We sought the pressure at which the volume per atom of HfMoN2 (P-6m2) reaches 10.38 Å³ within 0.02 Å³, using PBEsol calculations in VASP 6.6.1. Calculations are available only at the following settings: 0, 3, 6, 9 and 12 GPa.

An initial calculation at 3 GPa yields 10.60 Å³. Because pressure lowers the volume per atom, a value that is too high indicates on which side the target lies. The next run was therefore made at 9 GPa and yielded 10.42 Å³. Continuing in the same direction, the calculation at 12 GPa gives 10.33 Å³. Between the neighbouring settings 9 GPa and 12 GPa, the computed values enclose the target of 10.38 Å³, yet both lie outside the tolerance. The best available result is therefore that of 9 GPa, 10.42 Å³. On linear interpolation, the target would be reached at approximately 10.3 GPa.